Among 16 crystals that contain caesium, we search for one with a band gap of 3.2 eV within 0.2 eV, calculating each candidate separately with GLLB-SC in GPAW. The crystal structures used here had previously been relaxed with PBEsol.

The mean atomic mass of each candidate is already known and listed below.

| candidate | mean atomic mass (u) |
|---|---|
| CsAsF6 (R-3) | 40 |
| Cs2CdS2O6 (R-3m) | 49 |
| Cs2InAgF6 (Fm-3m) | 60 |
| CsPbBr3 (Pnma) | 116 |
| Cs2SrV4O12 (P4/mmm) | 39 |
| CsNbF6 (R-3) | 42 |
| Cs2TeCl6 (Fm-3m) | 67 |
| Cs2AlInBr4Cl2 (I4/mmm) | 80 |
| Cs2KYCl6 (Fm-3m) | 61 |
| CsCaBr3 (cubic perovskite) | 83 |
| CsCSN (Pnma) | 48 |
| CsBe2BO3F2 (R32) | 28 |
| Cs2LiBiBr6 (Fm-3m) | 96 |
| CsCuO (Cmcm) | 71 |
| CsSnBr3 (cubic perovskite) | 98 |
| Cs2HfS3 (P2_1/m) | 90 |

For crystals that contain caesium, a higher mean atomic mass mostly goes with a smaller band gap, as earlier results show. We use this to choose.

A first calculation on Cs2CdS2O6 returns 5.8 eV. Too high, then. Next is CsCuO, whose mean atomic mass of 71 u is higher, and it yields 3.3 eV. That result matches the target of 3.2 eV, and the search stops after two runs.